The task is to find which of 14 crystals that contain cadmium has an elastic constant C44 of 46 GPa, within 2 GPa. We shall calculate the elastic constant C44 with r2SCAN+rVV10 in the unnamed plane-wave code, taking one candidate after another.

Before we begin, it helps to look at the mean nearest-neighbour distance of each candidate, known from earlier calculations.

| candidate | structure | mean nearest-neighbour distance (Å) |
|---|---|---|
| Cd2TeSe | P3m1 | 2.69 |
| CdPbI4 | R-3m | 3.12 |
| CdPbS2 | P4/mmm | 2.85 |
| CdCoSe2 | P-4m2 | 2.60 |
| CdSn2Se2S | P3m1 | 2.87 |
| Al2CdS4 | spinel | 2.44 |
| CdPbI4 | P3m1 | 3.12 |
| Be3CdO4 | I-42m | 1.73 |
| La2MnCdO6 | R-3 | 2.03 |
| CdI2 | R-3m | 3.00 |
| Mg3Cd | Cu3Au type | 3.11 |
| Cd2AsI | P3m1 | 2.67 |
| CdCl2 | R-3m | 2.64 |
| Cr2CdS4 | spinel | 2.43 |

We can use earlier results for crystals that contain cadmium here: those with a larger mean nearest-neighbour distance mostly have a lower elastic constant C44, so this guides the choice.

First, CdPbI4 (P3m1): the calculation gives 6 GPa. That falls short of the target, so we choose a candidate with a smaller mean nearest-neighbour distance, namely CdCl2 at 2.64 Å. The calculation gives 7 GPa. That is too low, so we pick a crystal with a smaller mean nearest-neighbour distance: Be3CdO4, whose mean nearest-neighbour distance is 1.73 Å. It gives 108 GPa. If we draw a straight line through the last two results, the target falls at a mean nearest-neighbour distance of roughly 2.29 Å. The closest remaining candidate is Cr2CdS4 (2.43 Å), which gives 46 GPa. This is close enough, so this crystal is our answer after four runs.